I sought the strain along [001] under uniaxial stress at which the volume per atom of InAgGeSe4 (I-4) reaches 27.631 Å³ within 0.007 Å³, using MACE-MPA-0 calculations in MACE 0.3.16. Calculations can be carried out only at the following settings: 0, +0.5, +1 and +1.5 %.

The initial calculation at 0 % resulted in 27.618 Å³. It is known that stretching a crystal usually gives it more volume. As my value so far was too low, I moved to +0.5 %, where the calculation gave 27.651 Å³. For the adjacent settings 0 % and +0.5 %, the results enclose 27.631 Å³ but remain outside the tolerance. I found the closest agreement for 0 %, with 27.618 Å³. Linear interpolation between 0 % and +0.5 % suggests that the target corresponds to about +0.20 %.